Determination of the pressure that gives NaNO3 (R-3c) a prescribed density

The question considered here is at which pressure the density of NaNO3 (R-3c) reaches 2.481 g/cm³, to within 0.020 g/cm³. It is answered by calculations with r2SCAN in GPAW 26.7.0. Only the settings 0, 2.5, 5 and 7.5 GPa are accessible to calculation.

The first run, at 0 GPa, gives 2.303 g/cm³. At this stage the result is too low. It is known that pressure raises the density, and the search therefore moves to 5 GPa, where the value is 2.593 g/cm³. A straight line through the last two runs reaches the target at about 3.1 GPa. The nearest available setting is 2.5 GPa, which gives 2.467 g/cm³. It agrees with the target of 2.481 g/cm³ within the tolerance, which concludes the search.